**Finding the biaxial strain in the (001) plane that gives ZrO2 (P4_2/nmc) a chosen minimum direct gap**

This section determines the biaxial strain in the (001) plane that brings the minimum direct gap of ZrO2 (P4_2/nmc) to 3.87 eV within 0.03 eV. The calculations use TPSS in Quantum ESPRESSO 7.5. All structures enter these calculations after a prior relaxation with PBE. We can run the calculation only at 0, +1.2, +2.4 and +3.6 %.

We start the search at +1.2 %, which gives 4.13 eV. Too high a value and only one run leave the direction open. A second calculation at +3.6 % returns 3.64 eV.

A straight line through the last two runs reaches the target at about +2.5 %. The nearest available setting is +2.4 %, and it gives 3.88 eV. With this value inside the tolerance, the search stops. It takes three runs in all.